Target: a volume per atom of 32.60 Å³ for InSb (zinc blende), within 0.20 Å³. The isotropic strain is varied, and each run is calculated with r2SCAN in the unnamed plane-wave code. Results can be obtained for -3, -2.5, -2, -1.5, -1, -0.5 and 0 %, but not for intermediate or other settings.

A first run at 0 % gives 35.23 Å³. The value so far is too high. Since a stretched lattice has more volume per atom, the next setting is -1.5 %, which gives 33.66 Å³. By linear estimate from the last two runs, the target lies at about -2.51 %. The run at -2.5 %, the nearest setting available, gives 32.65 Å³. The result meets the target of 32.60 Å³ within tolerance, so the search stops here, after three runs.